The question addressed here is which biaxial strain in the (001) plane gives Na2MoO4 (spinel) a volume per atom of 13.8 Å³, to within 0.1 Å³. Runs are carried out with PBEsol in the unnamed plane-wave code. The available runs are restricted to -1, 0, +1 and +2 %.

Starting at 0 % yields 13.4 Å³. It is known that stretching a crystal usually gives it more volume. With the present value too low, the search therefore moves to +2 %, which returns 13.8 Å³. The result is within tolerance, which concludes the search.